Which of 8 crystals that contain phosphorus has a longitudinal speed of sound of 5.924 km/s, within 0.100 km/s? We calculate the longitudinal speed of sound one candidate at a time with PET-OMAD-S in UPET. The table below lists the known mean atomic mass of each candidate.

\begin{tabular}{lr}
\hline
candidate & mean atomic mass (u) \\
\hline
Al2AsP (P2\_1/m) & 40 \\
Lu3ZrP4 (Pm-3m) & 93 \\
GaB2P3 (I-4m2) & 31 \\
Al4As3P (Pmm2) & 45 \\
In5Bi2AsP2 (Cm) & 113 \\
TaNbP2 (Cm) & 84 \\
InPt5P (P4/mmm) & 160 \\
K4HgP2 (R-3m) & 60 \\
\hline
\end{tabular}

We let earlier results guide the choice: for crystals that contain phosphorus, the longitudinal speed of sound is mostly lower where the mean atomic mass is higher.

A first calculation for Al2AsP yields 6.120 km/s. We need a higher mean atomic mass and take Al4As3P, with 45 u. It returns 5.956 km/s. That matches the target 5.924 km/s within the tolerance, and the search stops at this crystal after two runs.